Which share of Ag replaced by Au gives SrAg5 (P6/mmm) a volume per atom of 21.88 Å³, within 0.02 Å³? Runs with PBE in VASP 6.6.1 settle the question. Calculations are available only at the following settings: 0, 20, 60, 80 and 100 %.

The first run, at 60 %, gives 22.00 Å³.
The value is too high. With only one run the direction is unknown, so a second run follows at 80 %, giving 21.94 Å³.
The last step fell short of the target, so the search continues to 100 %, which gives 21.88 Å³.
This is within the tolerance, which ends the search after three runs.

The following table gives every run in order of execution.

| share replaced (%) | volume per atom (Å³) |
|---|---|
| 60 | 22.00 |
| 80 | 21.94 |
| 100 | 21.88 |